This search covers 12 crystals of space group I4/mmm that contain ruthenium. The goal is a Debye temperature of 450.9 K, within 8.0 K. Each candidate is calculated in turn with PBEsol in the unnamed code.

Each candidate has a known volume per atom from previous calculations. The table shows these values.

```
candidate   volume per atom (Å³)
ThRu2Si2                    16.9
AgRu3                       14.0
Al4Co2CuRu                  12.1
Nb2Ru                       16.2
Ru8W                        13.6
TaAl2Ru                     15.1
ThRu2Ge2                    17.8
PtRhRu2                     13.8
HfRu2Si2                    15.2
Al3Ru4Mo                    13.5
Al4Co2AgRu                  12.8
V7Ru                        12.9
```

For crystals of space group I4/mmm that contain ruthenium, earlier data link volume per atom and Debye temperature in opposite directions. A larger volume per atom mostly comes with a lower Debye temperature. The search follows this link.

For ThRu2Ge2, the first candidate, the Debye temperature is 336.6 K. The last result is too low. A smaller volume per atom should help, so TaAl2Ru (15.1 Å³) is calculated. It gives 325.2 K. The result for TaAl2Ru moved away from the target, against the rule of thumb. So the volume per atom is not all that counts. The search goes on. To bring the value up, Al4Co2CuRu is chosen for its smaller volume per atom (12.1 Å³). Result: 565.9 K. A straight line through the last two results puts the target at a volume per atom of about 13.5 Å³. Of the crystals left, Al3Ru4Mo comes nearest, with 13.5 Å³. It gives 509.4 K. This lies above the target. Next is AgRu3, whose volume per atom is larger, at 14.0 Å³. Its result is 453.5 K. The result is within the tolerance of the target. This crystal is the answer, found after five runs.